### Matching a required surface energy within a set of films that contain strontium

Out of 10 films that contain strontium, the search looks for one with a surface energy of 0.697 J/m² ± 0.020 J/m². Each candidate is calculated in turn with PET-MAD-S 1.6 in UPET. Earlier calculations give the following values of mean nearest-neighbour distance for the candidates.

\begin{tabular}{lrrr}
\hline
candidate & crystal structure & film & mean nearest-neighbour distance (Å) \\
\hline
SrCa2F6(10-10) & P-3m1 & 13.6 Å & 2.30 \\
BaSrBi(010) & Imm2 & 8.0 Å & 3.50 \\
Sr2Si(010) & Pnma & 5.2 Å & 3.06 \\
SrW2O6(010) & C2/m & 8.8 Å & 1.91 \\
Sr2MgB2O6(100) & C2/m & 11.8 Å & 1.66 \\
Sr2Ca2SiGe(100) & Pmn2\_1 & 7.4 Å & 2.97 \\
SrAlGe(11-20) & P-6m2 & 8.7 Å & 2.78 \\
SrCaGe(001) & Pnma & 9.2 Å & 3.03 \\
BaSrI2F2(11-20) & R-3m & 8.5 Å & 2.85 \\
SrAg4As2(10-11) & R-3m & 3.9 Å & 2.61 \\
\hline
\end{tabular}

In earlier results for films that contain strontium, the surface energy was mostly lower when the mean nearest-neighbour distance was larger. This tendency is used to select among the candidates.

The search starts with Sr2Si(010), which gives 0.476 J/m². This result is too low. A crystal with a smaller mean nearest-neighbour distance is therefore next. This is SrAg4As2(10-11), with a mean nearest-neighbour distance of 2.61 Å. It gives 0.840 J/m². A straight line through the last two results puts the target at a mean nearest-neighbour distance of about 2.79 Å. Of the remaining candidates, SrAlGe(11-20) comes nearest (2.78 Å) and gives 0.918 J/m². Against the guiding tendency, the value for SrAlGe(11-20) is further from the target. The search continues, taking this into account, since the mean nearest-neighbour distance is not decisive on its own. To bring the result down, a crystal with a larger mean nearest-neighbour distance is chosen, namely SrCaGe(001) at 3.03 Å, and it yields 0.698 J/m². With this result the target of 0.697 J/m² is met within the tolerance, and this crystal is therefore the answer.